# A crystal with a chosen band gap among crystals of space group Cm

Using revPBE in GPAW 26.7.0, we calculate the band gap of 12 crystals of space group Cm one after another until one reaches 3.2 eV within 0.1 eV. The structures come from a prior relaxation with PBE. For every candidate, the mean atomic mass is already known and appears in the following table.

```
candidate       mean atomic mass (u)
TiReSnTe6                      124.3
AlIn3O6                         46.7
Ta5NbW6                        175.1
Cd4TeSe2S                       95.9
Sc2In3BN6                       44.1
GaInO3                          46.5
Al3GaB2As6                      51.8
AlIn3As2P2                      72.9
Al2GaIn3Sb4As2                  92.1
AlGaIn2O6                       42.2
Ba3Ti2SnO9                      51.4
Al5Ga3N8                        28.5
```

The choice follows a trend from earlier results for crystals of space group Cm: those with a higher mean atomic mass mostly show a smaller band gap.

A first calculation for Ta5NbW6 gives 0.0 eV. To bring the value up, we select Sc2In3BN6, whose mean atomic mass of 44.1 u is lower, and obtain 0.9 eV. This is too low, so we turn to a crystal with a lower mean atomic mass: Al5Ga3N8, with 28.5 u, gives 3.2 eV. This crystal is the one sought, and the search ends.